One candidate at a time, r2SCAN calculations in VASP are used to find which of 12 crystals that contain bismuth reaches a minimum direct gap of 3.45 eV, to within 0.10 eV. Values of formation energy for the candidates are known from earlier calculations and are given in the following table.

| candidate | formation energy (eV/atom) |
|---|---|
| AlBiO3 (Cm) | -2.316 |
| Sr2Ca2BiSbO (I4mm) | -1.845 |
| Li6BiAs (P4/mmm) | -0.681 |
| Ba2BiPO6 (Fm-3m) | -2.351 |
| TaNbBi2O8 (P2/c) | -2.249 |
| TaPb2BiO6 (Amm2) | -1.860 |
| BaMg2Bi2 (P-3m1) | -0.798 |
| NaSn2BiO6 (P4/mmm) | -1.624 |
| RbMgBi (P4/nmm) | -0.620 |
| Bi3SbTe5Se (Cm) | -0.253 |
| KHf2BiO6 (Amm2) | -2.977 |
| MgTlBi (P4/nmm) | -0.213 |

The selection was guided by earlier results for crystals that contain bismuth, according to which those with a higher formation energy mostly have a smaller minimum direct gap.

The search begins with TaPb2BiO6, which gives 2.24 eV.

Too low. Next is KHf2BiO6, whose formation energy is lower (-2.977 eV/atom). Result: 4.43 eV.

The target corresponds, by a straight line through the two latest results, to a formation energy of about -2.477 eV/atom. Ba2BiPO6 is closest at -2.351 eV/atom. It gives 3.45 eV.

This result meets the target of 3.45 eV, so the crystal sought has been found, after three runs.